# Determination of the pressure that sets the minimum optical phonon frequency of NaN3 (C2/m)

The task is to find the pressure at which the minimum optical phonon frequency of NaN3 (C2/m) reaches 186.86 cm⁻¹, within 3.00 cm⁻¹. This is determined by calculations with PBEsol in Quantum ESPRESSO 7.5. Permitted settings for the runs: 0, 1.5, 3, 4.5 and 6 GPa.

The search starts at 0 GPa, with a result of 120.71 cm⁻¹.

Run 1 was made at an extreme setting. Its result falls short of the target, which leaves the settings on one side as the only candidates. 3 GPa follows and yields 158.87 cm⁻¹.

A linear estimate from the last two points puts the target near 5.2 GPa. The run at 4.5 GPa, the closest available setting, gives 173.79 cm⁻¹.

A straight line through the last two runs reaches the target at about 5.8 GPa. The nearest available setting is 6 GPa, which gives 186.70 cm⁻¹.

This is within the tolerance, and the search ends.